## Finding the pressure that sets the volume per atom of PtWSe2S2 (C2/m)

The target is a volume per atom of 19.41 Å³ for PtWSe2S2 (C2/m), with a tolerance of 0.07 Å³. The pressure is varied, and each setting is calculated with r2SCAN+rVV10 in VASP. Only the values 0, 1, 2 and 3 GPa can be sampled in the calculations.

At 0 GPa, the first run gives 20.69 Å³. The last value was too high. It is known that pressure lowers the volume per atom. This points to 2 GPa as the next setting. The run gave 19.71 Å³. A linear estimate from the last two runs puts the target near 2.6 GPa. The closest setting is 3 GPa. It gives 19.36 Å³. This meets the target of 19.41 Å³ within the tolerance. The search ends.

The following table gives all runs above, in the sequence in which they were made.

| pressure (GPa) | volume per atom (Å³) |
|---|---|
| 0 | 20.69 |
| 2 | 19.71 |
| 3 | 19.36 |